Which strain along [0001] under uniaxial stress gives Si3Ge3N8 (R3) a density of 4.67 g/cm³? A deviation of up to 0.01 g/cm³ is accepted. The density is calculated with PET-OMAD-S in UPET 0.3.1. Calculations can be done for -1.5, -0.75, 0, +0.75 and +1.5 % and for no other setting.

Start at 0 %. This gives 4.71 g/cm³.

The value so far is too high. Since stretching a crystal usually lowers its density, the next setting is +1.5 %. It gives 4.67 g/cm³.

At +1.5 % we have 4.67 g/cm³, close enough to 4.67 g/cm³. The search ends after two runs.